We searched for the strain along [001] under uniaxial stress that brings the mean nearest-neighbour distance of Ni2SiGe (Pmc2_1) to 2.324 Å within 0.001 Å, using MACE-MPA-0 in MACE. The calculations are limited to 0, +1, +2 and +3 %.

First result: 2.315 Å, at 0 %. With the value too low and given that stretching a crystal usually moves its atoms apart, the search continues at +2 %: 2.320 Å.

A straight line through the last two runs reaches the target near +3.6 %. The nearest available setting, +3 %, gives 2.323 Å. This lies close enough to the target of 2.324 Å, and the search is complete after three runs.